The question is which of these 8 crystals that contain niobium has an effective electron mass of 0.9 mₑ, within 0.1 mₑ. The effective electron mass is calculated with PW91 in VASP, one candidate at a time. For each candidate, the band gap from earlier calculations is as follows.

```
candidate    structure  band gap (eV)
Li2TaNbS6           R3            0.8
NaLiTaNbO6          R3            3.2
KLiTaNbO6           R3            2.7
Ba3SrTaNbO9       P3m1            3.2
Sr2ScNbO6       P4/mmm            0.7
Li2TaNbSe6          R3            0.4
Mg2ScNbO6       P4/mmm            1.0
Nb2O5             C2/m            2.1
```

For crystals that contain niobium, earlier results link a larger band gap to a larger effective electron mass in most cases. This is used to pick the next candidate.

1. Starting with Li2TaNbSe6, the calculated effective electron mass is 0.4 mₑ.
2. The result is below the target, so I moved to a crystal with a larger band gap, namely Nb2O5 at 2.1 eV. It gives 0.7 mₑ.
3. That is too low, so the next pick has a larger band gap: KLiTaNbO6, with 2.7 eV. It gives 0.9 mₑ.

After three runs, the target is met by KLiTaNbO6 with 0.9 mₑ.